# Screening crystals that contain zinc for a target volume per atom

We look for a crystal among 12 crystals that contain zinc whose volume per atom is 23.5 Å³, to within 0.4 Å³. Each candidate is calculated in turn, using MS1 in VASP. The following table gives the mean atomic mass of all candidates. These values were available before the search.

\begin{tabular}{lr}
\hline
candidate & mean atomic mass (u) \\
\hline
Cu2ZnSnS4 (I-4) & 54.93 \\
BaSrZn2O4 (Amm2) & 52.46 \\
Zn2Be3CdTe3Se3 (P31m) & 74.16 \\
Mg3ZnTe4 (P-43m) & 81.09 \\
ZnBeTeSe (P3m1) & 70.24 \\
SrZnO2 (Cmcm) & 46.25 \\
MgZn3Se4 (P3m1) & 67.04 \\
ZnCd3S4 (I-42m) & 66.36 \\
BaZnO2 (Cmcm) & 58.68 \\
ZnCuAgSnS4 (I-4) & 60.47 \\
MgZn3S4 (P3m1) & 43.59 \\
TiZnN2 (I-42d) & 35.32 \\
\hline
\end{tabular}

Earlier results for crystals that contain zinc show that those with a higher mean atomic mass mostly have a larger volume per atom. This trend guides the choice of candidates.

1. The search begins with BaSrZn2O4, which gives a volume per atom of 14.9 Å³.
2. The value is below the target. The next candidate needs a higher mean atomic mass. Zn2Be3CdTe3Se3 has 74.16 u and gives 23.6 Å³.

This crystal meets the requirement. The search ends after two runs.